We calculate the mean nearest-neighbour distance of NaSmS2 (P4/mmm) with PBE in VASP 6.6.1 at several values of the biaxial strain in the (001) plane until it equals 2.798 Å within 0.001 Å. Only the settings -2.4, -1.6, -0.8 and 0 % are available for runs.

A first run at 0 % yields 2.792 Å. With the extreme setting the value is too low, which leaves settings on one side only. -0.8 % comes next and gives 2.798 Å. -0.8 % meets the target with 2.798 Å. Total: two runs.